### Finding a crystal with a target Debye temperature among crystals that contain gallium

We want to find which of 9 crystals that contain gallium has a Debye temperature of 422.49 K, within 10.00 K. We calculate the Debye temperature for one candidate at a time with SevenNet-l3i5+D3(BJ) in SevenNet 0.13.0. Earlier calculations supply the volume per atom for all candidates, and I list them here.

```
candidate       structure  volume per atom (Å³)
AlGaB2N4             Amm2                 8.242
LuAlGa2S6              R3                19.032
AlGa4As4P              Cm                22.260
GaAlAs2              P3m1                22.864
GaInAs2              P3m1                25.750
Mg2AlGa3O8           R-3m                10.325
ScAlGa2O6              R3                 9.942
Ga3InN4             P-43m                12.511
Sr3TaGa3Si2O14       P321                13.336
```

Earlier results for crystals that contain gallium show that those with a larger volume per atom mostly have a lower Debye temperature. I use this to guide the choice. For the first candidate, ScAlGa2O6, we obtain 646.18 K. With the result above the target, we turn to a larger volume per atom. The candidate Sr3TaGa3Si2O14 has a volume per atom of 13.336 Å³ and gives 420.86 K. The search stops here, after two runs, because this crystal meets the target closely enough.